### Selection of a crystal by formation energy from crystals that contain sodium

To find which of 8 crystals that contain sodium reaches a formation energy of −1.18 eV/atom to within 0.03 eV/atom, candidates were calculated in turn using OFR2 as implemented in VASP.

Values of the volume per atom from earlier calculations are available for all candidates and are given in the table.

| candidate | volume per atom (Å³) |
|---|---|
| CsNa2As (Heusler) | 27.63 |
| NaMg4As2P (P4/mmm) | 22.78 |
| CsNa2P (Heusler) | 26.32 |
| Na2AlGaS4 (I-4) | 22.11 |
| CsNa2Sb (Heusler) | 31.44 |
| CsNa2Bi (Heusler) | 33.39 |
| Na2O (rutile) | 16.06 |
| NaNbO3 (P4mm) | 12.36 |

For crystals that contain sodium, earlier calculations indicate that the formation energy is mostly higher where the volume per atom is larger. The search made use of this. Starting with CsNa2Bi, the calculation gives a formation energy of −0.41 eV/atom. Too high a value calls for a smaller volume per atom, so CsNa2P, with 26.32 Å³, follows and gives −0.24 eV/atom. The result for CsNa2P moved away from the target, contrary to the rule of thumb, which shows that the volume per atom is not the only factor. Since the value exceeds the target, the next candidate is Na2O, whose volume per atom is smaller at 16.06 Å³. Its result is −1.18 eV/atom. Its result meets the target of −1.18 eV/atom within the tolerance, which identifies it as the crystal sought.